## The minimum direct gap of CaV2O6 (C2/m) as a function of pressure, and where it hits the target

Target: a minimum direct gap of 2.763 eV for CaV2O6 (C2/m), with a tolerance of 0.007 eV. The setting to vary is the pressure, and the calculations use PBE in VASP. Only the settings 0, 1.5, 3 and 6 GPa are available, so the search is limited to these values.

The first run, at 0 GPa, gives 2.783 eV. The value from the first run, made at the extreme setting, is too high. With only one direction left, we take 1.5 GPa next. The result is 2.746 eV. We end the search without a match. The neighbouring settings 0 GPa and 1.5 GPa bracket the target of 2.763 eV, yet both miss the tolerance. 1.5 GPa comes closest, giving 2.746 eV, and a linear estimate puts the target at about 0.8 GPa.